Here we look for a crystal among 11 crystals of three elements with a minimum direct gap of 2.598 eV, within 0.070 eV, calculating the minimum direct gap with HSE12 in VASP candidate by candidate. Each crystal structure had first been relaxed with r2SCAN, and these calculations build on that. For every candidate, the mean atomic mass is known in advance. Here it is:

\begin{tabular}{lrr}
\hline
candidate & structure & mean atomic mass (u) \\
\hline
TiRuTe & half-Heusler & 92.2 \\
NaLi2As & Heusler & 27.9 \\
Ga2In5Sb7 & R3m & 111.8 \\
B3Sb2As & P3m1 & 58.5 \\
BaBe2As2 & I4/mmm & 61.0 \\
Hf3PbO8 & Immm & 72.6 \\
Al2BP3 & I-4m2 & 26.3 \\
Si7PbC8 & F-43m & 31.2 \\
Si7GeC8 & F-43m & 22.8 \\
ZrHf3Se8 & P2/m & 104.9 \\
RbMgSb & P4/nmm & 77.2 \\
\hline
\end{tabular}

In earlier results for crystals of three elements, the ones with a higher mean atomic mass mostly had a smaller minimum direct gap. This serves as a guide for the search.

The first crystal calculated is RbMgSb. Its minimum direct gap is 1.887 eV.

That is below the target. Next comes B3Sb2As, with a lower mean atomic mass of 58.5 u, and it gives 2.026 eV.

The value falls short, so the search turns to Si7PbC8, whose mean atomic mass is lower at 31.2 u. Its result is 2.560 eV.

That is close enough to 2.598 eV, which makes this the crystal the search was after.